At which share of Ga replaced by Al does the lattice parameter b of Ga2TeSeS (Cc) come to 10.1666 Å, within 0.0020 Å? This was determined from HSE06 calculations performed in VASP. Runs are available at 0, 25, 50, 75 and 100 % and at no other settings.

At 100 %, the initial run gave a value of 10.1624 Å.
An extreme setting was used for the first run, and its value fell short of the target. The remaining candidates therefore all lay to one side of it. Moving to 50 % gave 10.1929 Å.
The results at 50 % and 100 % bracket the target. A run at the intermediate setting 75 % yielded 10.1718 Å.
Although the target of 10.1666 Å is bracketed by the results for 75 % and 100 %, two neighbouring settings, neither lies within the tolerance, so the search stops without a match. The closest result is 10.1624 Å, obtained with 100 %. Interpolating linearly, the target would be reached at roughly 89 %.